At which pressure does Ge (Ia-3) attain a mean nearest-neighbour distance of 2.445 Å, to within 0.001 Å? This was determined from PBEsol calculations performed with VASP 6.6.1. Calculations are available only at the following settings: 0, 1, 2, 3 and 4 GPa.

The first run, at 0 GPa, gives 2.450 Å.
It is known that pressure usually brings the atoms closer together. As the value so far was too high, the search moved to 1 GPa, where the result was 2.445 Å.
With the target of 2.445 Å reproduced within the tolerance, the search is complete.